Calculations with PBE in SIESTA were made for one candidate after another, to find among 9 crystals that contain silicon one with a mean nearest-neighbour distance of 2.483 Å within 0.030 Å. The known values of mean atomic mass for the candidates were:

| candidate | structure | mean atomic mass (u) |
|---|---|---|
| CoNiSi4 | P4/mmm | 38 |
| ZnSiO3 | R3c | 28 |
| HfSi2GeSn2N8 | Pm | 47 |
| HfNiSi4 | R-3m | 58 |
| ZrHfSi2 | Pmmn | 81 |
| HfTiSi4 | Amm2 | 56 |
| VRuSi | half-Heusler | 60 |
| SiGeO4 | P2_1 | 27 |
| Co3NiSi8 | C2/m | 38 |

Among crystals that contain silicon, a higher mean atomic mass had mostly gone with a larger mean nearest-neighbour distance in earlier results, and the candidates were chosen accordingly.

The first candidate, HfNiSi4, gave a mean nearest-neighbour distance of 2.399 Å. The value lay below the target. VRuSi, with a higher mean atomic mass of 60 u, was calculated next and gave 2.478 Å. This was the crystal that had been looked for, and the search ended.